Problem: which of the 10 crystals of space group R3m that contain tin has an elastic constant C33 of 78 GPa, to within 10 GPa? The elastic constant C33 is calculated with PBEsol in the unnamed code, one candidate at a time. The candidates and their mean nearest-neighbour distances, as found in earlier calculations, are given in the table.

| candidate | mean nearest-neighbour distance (Å) |
|---|---|
| Ge2SnN4 | 1.982 |
| GeSnSeS | 2.725 |
| Sn4Te3Se | 2.975 |
| SnTe | 3.132 |
| SiGe4SnN8 | 1.901 |
| Si3Ge2Sn3 | 2.515 |
| InAgSn | 2.927 |
| ZrTiSnPbO6 | 2.030 |
| ZrTiSn2O6 | 2.001 |
| ZrNbSn2O6 | 2.079 |

Earlier results suggest that, for crystals of space group R3m that contain tin, a larger mean nearest-neighbour distance usually comes with a lower elastic constant C33, so we choose accordingly. We begin with SiGe4SnN8, which gives 496 GPa. The result is too high, so a crystal with a larger mean nearest-neighbour distance comes next: SnTe, with a mean nearest-neighbour distance of 3.132 Å. It gives 69 GPa. The target of 78 GPa is met by SnTe (69 GPa), after two runs.